Target: a lattice parameter a of 8.0010 Å for ScTaSn2O6 (Fm-3m), within 0.0100 Å. I vary the pressure and calculate with PBEsol, using GPAW 26.7.0. The available settings are 0, 5, 10 and 20 GPa, and nothing in between.

The first run, at 0 GPa, gives 8.0735 Å. So far the result is too high. I know that pressure usually shortens the lattice parameters. That points to 10 GPa, and there I got 7.9354 Å. A straight line through the last two runs reaches the target at about 5.2 GPa. The nearest setting available is 5 GPa, which gives 8.0004 Å. This result is within the tolerance, so no further runs are needed.